Screening crystals of space group P3m1 for a given net spin moment per atom

Target: a net spin moment per atom of 0.842 μB, within 0.030 μB. Candidates: 11 crystals of space group P3m1. Method: r2SCAN in VASP 6.6.1, one candidate per run. From earlier calculations, the density of states near the Fermi level is known for each candidate. The values are:

```
candidate    DOS within 0.2 eV of the Fermi level (states/eV per atom)
MgCd2NiO4                                                        0.217
TiSnPbC                                                          0.533
V3Pd3Pt2Ge2                                                      0.811
CoRuMo2                                                          0.811
Hf3Cr3C4                                                         0.196
VW3N4                                                            0.609
V2CoNi2Si4                                                       0.408
CoCuRhIr                                                         0.630
VSi3C4                                                           0.167
Zn2CdCuO4                                                        0.192
Co7Ir3                                                           0.864
```

Earlier results for crystals of space group P3m1 show that those with a higher density of states near the Fermi level mostly have a larger net spin moment per atom. This guides the choice of candidates.

1. The search starts with V2CoNi2Si4, which gives 0.168 μB.
2. Too low. A crystal with a higher density of states near the Fermi level is chosen, Co7Ir3 (0.864 states/eV per atom), and gives 1.377 μB.
3. Fitting a straight line to the last two points places the target near a density of states near the Fermi level of 0.662 states/eV per atom. CoCuRhIr, with 0.630 states/eV per atom, is nearest among those left and yields 0.821 μB.

The crystal meets the criterion, so no further candidate is needed. Total: three runs.